The search covers 8 films with (100) faces, and ends when a candidate with an ionisation energy of 5.70 eV, within 0.10 eV, is found. Each HISS calculation is done in the unnamed code. Before these calculations, the structures had been relaxed using r2SCAN. The band gap of each candidate, known from earlier calculations, is listed below.

```
candidate         crystal structure    film  band gap (eV)
BaSrCa2Sb2O(100)               I4mm   4.8 Å          1.185
FeAsSe(100)                  P2_1/c  10.7 Å          1.384
Ag2S3(100)                     Fdd2   6.0 Å          2.178
RhP2(100)                    P2_1/c  15.8 Å          0.441
MgNb2S4(100)                   Pnnm   5.7 Å          0.796
V2O5(100)                      Pmmn   7.1 Å          4.178
Mg4NiO5(100)                   C2/m  12.8 Å          0.985
CaPdBN(100)                  P4/nmm   9.3 Å          0.336
```

Earlier results for films with (100) faces show that those with a larger band gap mostly have a higher ionisation energy, which guides the choice of candidate.

Ag2S3(100) is tried first and gives 6.60 eV. As the result is too high, the search moves to a smaller band gap, choosing FeAsSe(100) (1.384 eV). This gives 5.65 eV. This is the crystal that matches 5.70 eV, so the search finishes here.